At which shear strain between [1-100] and [0001] does the mean nearest-neighbour distance of Li2BrCl (R-3m) come to 2.636 Å, within 0.002 Å? We answer this with PBE calculations in ABINIT. Calculations are available only at 0, +0.75, +1.5 and +2.25 %.

We begin at 0 %, which gives 2.646 Å.

Because the first run, at the end of the range, produced a value above the target, the search continued on the only side left. The run at +0.75 % gave 2.636 Å.

This result lies within the tolerance, which ends the search after two runs.